Picking one of the crystals that contain gallium by its basal-plane lattice thermal conductivity at 300 K

The task is to find, among 10 crystals that contain gallium, a crystal with a basal-plane lattice thermal conductivity at 300 K of 16.87 W/(m K) give or take 4.00 W/(m K). We work through the candidates one by one, using PET-MAD-S 1.6+D3(BJ) in UPET.

The table below gives the transverse speed of sound for each candidate, taken from earlier calculations.

\begin{tabular}{lrr}
\hline
candidate & structure & transverse speed of sound (km/s) \\
\hline
GaP & wurtzite & 3.49 \\
Ga6As5P & P3m1 & 2.87 \\
AlGa4As5 & R3m & 2.85 \\
Ga3In2Sb5 & I-4m2 & 2.08 \\
AlGa4P5 & R3m & 3.60 \\
GaAlP2 & P3m1 & 3.89 \\
Ga3In2N5 & I-4m2 & 3.54 \\
AlGa4N5 & R3m & 4.53 \\
AlGa4Sb5 & R3m & 2.30 \\
GaAsS4 & I-4 & 2.30 \\
\hline
\end{tabular}

Among crystals that contain gallium, a higher transverse speed of sound usually goes with a higher basal-plane lattice thermal conductivity at 300 K, according to earlier results. This helps us decide which candidate to try next.

1. Starting with Ga6As5P, we find a basal-plane lattice thermal conductivity at 300 K of 33.49 W/(m K).
2. That is too high, so next we take a crystal with a lower transverse speed of sound: AlGa4Sb5, whose transverse speed of sound is 2.30 km/s. It gives 41.57 W/(m K).
3. The result for AlGa4Sb5 moved away from the target, against the rule of thumb, so transverse speed of sound is not all that matters. The search goes on. We are too high, which points to a crystal with a lower transverse speed of sound. With 2.08 km/s, Ga3In2Sb5 fits, and it gives 14.21 W/(m K).

This is the crystal that meets the target, found after three runs.